Which of 16 crystals of three elements has a maximum zone-centre phonon frequency without LO shift of 587 cm⁻¹, within 20 cm⁻¹? To find out, I calculated the maximum zone-centre phonon frequency without LO shift of the candidates one at a time with PBEsol in GPAW 26.7.0.

Earlier calculations provide the bulk modulus for all of the candidates, which I list here.

```
candidate             bulk modulus (GPa)
ZnHg2Se3 (I-4m2)                      56
SrCa3O4 (C2/m)                       110
Cs3CuGe4 (Pmmn)                       18
ScInN2 (Pmmn)                        196
ZrCdN2 (R-3m)                        190
Tl2IBr (P4/mmm)                       19
Mn2ZnAl (P4/mmm)                     138
CaCdF4 (Cmmm)                         77
Al5SbAs4 (Imm2)                       68
KAlSi (half-Heusler)                  38
K5Sr2Bi3 (I4/mmm)                     15
GaInS3 (Cc)                           26
OsTeSe (Pmn2_1)                      147
Ca2AsBr (R-3m)                        35
Sc3TlC (Pm-3m)                       107
MgSiO3 (R3c)                         242
```

Earlier results for crystals of three elements show that those with a higher bulk modulus mostly have a higher maximum zone-centre phonon frequency without LO shift. I used this to guide the choice of candidates.

The first candidate was OsTeSe, for which the maximum zone-centre phonon frequency without LO shift came out as 268 cm⁻¹. That is too low, so I took a crystal with a higher bulk modulus next: MgSiO3, with a bulk modulus of 242 GPa. It gave 848 cm⁻¹. Joining the last two results by a straight line suggests a bulk modulus of about 199 GPa. I took ScInN2 (196 GPa), the nearest of those left, and obtained 568 cm⁻¹. The search can stop here, as this crystal matches the target value, 587 cm⁻¹.